This brief records a search among 10 point defects in crystals that contain oxygen for a change in volume per atom of 4.71 % (tolerance 0.20 %). Each candidate is calculated in turn with UPET at the PET-OMAD-S+D3(BJ) level.

The table below lists the distance to the site's neighbours of each candidate, taken from previous calculations.

```
candidate,crystal structure,defect,mean distance to neighbours (Å)
GaInCu2O4,P-3m1,"Sn-doped, cell of 32 atoms",2.1237
K3TaO8,I-42m,"Rb-doped, cell of 24 atoms",2.7458
SiO2,rutile,"Ge-doped, cell of 24 atoms",1.8521
Li2SiO3,Cmc2_1,"Cd-doped, cell of 36 atoms",2.1845
Ba2HfPbO6,P4/mmm,"In-doped, cell of 40 atoms",2.1216
AlAgO2,P6_3/mmc,25% As,2.1155
ZnGaNO,Pca2_1,"Ti-doped, cell of 32 atoms",1.9003
AlGa3O6,Cm,"Sc-doped, cell of 30 atoms",1.9525
Mg5ZnO6,C2/m,"In-doped, cell of 24 atoms",2.1989
LiInO2,P4/nmm,"12.5% Mg, +1.5% biaxial strain in the (001) plane",1.9197
```

In earlier results for point defects in crystals that contain oxygen, the distance to the site's neighbours and the change in volume per atom mostly rise together, so that a larger distance to the site's neighbours tends to accompany a larger change in volume per atom. This informs the choice of candidate. The first candidate is Cd-doped Li2SiO3, with a change in volume per atom of 4.18 %. The last value being too low, In-doped Mg5ZnO6 follows, with a larger distance to the site's neighbours of 2.1989 Å. It returns 4.73 %. This candidate satisfies the target within the tolerance, which completes the search after two runs.